Target: a density of 2.36 g/cm³ for SiO2 (P4_32_12), within 0.02 g/cm³. The setting to vary is the pressure. All runs use PBEsol in the unnamed plane-wave code. The search is limited to -2, -1, 0, 0.3, 0.7, 1.5, 3, 5, 7.5 and 10 GPa. Runs cannot be made at any other setting.

The opening run uses 0 GPa. It yields 2.25 g/cm³.

The value so far is too low. It is known that pressure raises the density. The next setting is therefore 3 GPa. It gives 2.65 g/cm³.

The last two runs define a straight line. It meets the target near 0.82 GPa. The run is made at 0.7 GPa, the nearest setting, and gives 2.36 g/cm³.

This lies within the tolerance. The search took three runs.